One candidate at a time, PBEsol calculations in CP2K 2026.2 give the volume per atom of 13 crystals of space group P4/mmm until one reaches 12.035 Å³, within 0.700 Å³.

Each candidate comes with a known mean atomic mass, as follows:

\begin{tabular}{lr}
\hline
candidate & mean atomic mass (u) \\
\hline
TiNbPb2O6 & 65.12 \\
K2TaNbO6 & 44.80 \\
NbGaCd2O6 & 48.34 \\
TiNbC2 & 41.20 \\
HfAl & 102.74 \\
K2TaBiO6 & 56.41 \\
InSb & 118.29 \\
SbSe3 & 89.67 \\
GeSnSe2 & 87.32 \\
GeSnTe2 & 111.63 \\
BaMgSn2O6 & 49.50 \\
CoPt & 127.01 \\
MgHgTe2 & 120.02 \\
\hline
\end{tabular}

For crystals of space group P4/mmm, a higher mean atomic mass has mostly come with a larger volume per atom in earlier results, and the choice uses this.

Starting with GeSnTe2 gives 29.505 Å³. Too high. A crystal with a lower mean atomic mass comes next: TiNbC2, at 41.20 u. It gives 10.503 Å³. Linear estimate from the last two results: a mean atomic mass near 46.88 u. Of the remaining candidates, NbGaCd2O6, at 48.34 u, comes nearest. Result: 12.065 Å³. The search ends with NbGaCd2O6, at 12.065 Å³, after three runs.